**Which pressure gives ZrMoO5 (I4mm) the wanted band gap?**

For ZrMoO5 (I4mm), the task is to find the pressure at which the band gap comes to 0.95 eV, give or take 0.01 eV. The runs were done with PBEsol in GPAW. Since the calculations can only be done at 0, 4, 8 and 12 GPa, the question really comes down to which of these settings gets closest.

At 0 GPa, the starting point, the result is 0.81 eV. Starting at an extreme setting has a useful consequence here: the value was too low, so every remaining candidate lies on the same side. The next run used 4 GPa and returned 0.86 eV. A linear estimate from the last two runs suggests 11.2 GPa. I ran the nearest available setting, 12 GPa, and got 1.10 eV. From the last two runs, a linear estimate gives about 7.0 GPa. Taking the nearest available setting, 8 GPa, the result is 0.95 eV. This result is within the tolerance, which ends the search.